### Finding the biaxial strain in the (0001) plane that gives SrGaSnH (P3m1) its wanted density

The aim is to find the biaxial strain in the (0001) plane at which SrGaSnH (P3m1) attains a density of 5.36 g/cm³, to within 0.01 g/cm³. Calculations with PBEsol in Quantum ESPRESSO provide the answer. Runs are available at -0.8, 0, +0.8 and +1.6 % and at no other settings.

The first run, at 0 %, gives 5.41 g/cm³. The search now has a value that is too high. Because stretching a crystal usually lowers its density, it turns to +1.6 %, and this run produces 5.31 g/cm³. A linear estimate places the target at about +0.80 %. Taking the nearest available setting, +0.8 %, we obtain 5.36 g/cm³. With this result inside the tolerance, the search concludes.